Using UPET 0.3.1 with PET-OMat-S, we search for the biaxial strain in the (001) plane at which the volume per atom of Si2GeN4 (Pm) equals 11.642 Å³, allowing 0.030 Å³. Runs can be performed at -2.4, -1.2, 0, +1.2 and +2.4 %, but not at any intermediate setting.

The first calculation, at 0 %, yields 11.289 Å³.

So far the value is too low. We know that stretching a crystal usually gives it more volume, so the search continues with +1.2 % and obtains 11.459 Å³.

The last two runs suggest, on a straight line, a setting of about +2.5 %. We use +2.4 % and get 11.627 Å³.

That result meets the target of 11.642 Å³ within the tolerance, and we stop after three runs.